We search 11 crystals with the rock-salt structure for a crystal whose minimum direct gap is 4.430 eV to within 0.100 eV. Each candidate is calculated separately with LDA, using FLEUR. Before these calculations, all structures were relaxed with a different method, r2SCAN. The following table lists the candidates together with their known mean atomic mass.

| candidate | mean atomic mass (u) |
|---|---|
| ZnO | 41 |
| KF | 29 |
| SrO | 52 |
| RbCl | 60 |
| BeO | 13 |
| SrS | 60 |
| CaO | 28 |
| NaH | 12 |
| BaO | 77 |
| MgO | 20 |
| AgBr | 94 |

We can use a trend from earlier results for crystals with the rock-salt structure: those with a higher mean atomic mass mostly show a smaller minimum direct gap.

1. The first candidate is BaO, and its minimum direct gap comes out as 1.907 eV.
2. The value is too low. ZnO, whose mean atomic mass is lower at 41 u, comes next and gives 2.250 eV.
3. This is too low, so we move to a crystal with a lower mean atomic mass: NaH, with 12 u. It gives 4.388 eV.

The result is within the tolerance, so this is the crystal we were looking for.